We searched for the thickness of a hydrogen-capped film with (311) faces that gave Si (diamond) an electron affinity of 3.82 eV, within 0.02 eV. The calculations used r2SCAN in the unnamed plane-wave code. The answer had to come from runs at 6.6, 9.8, 13.1 and 16.4 Å. Those were the only settings allowed.

At 6.6 Å, the first run gave 3.34 eV. The first run sat at the edge of the available settings, and its value came out too low. That left one side to search. 9.8 Å came next and gave 3.62 eV. That moved toward the target, but too little. We went further, to 16.4 Å. It gave 3.81 eV. That met the tolerance. The search was over after three runs.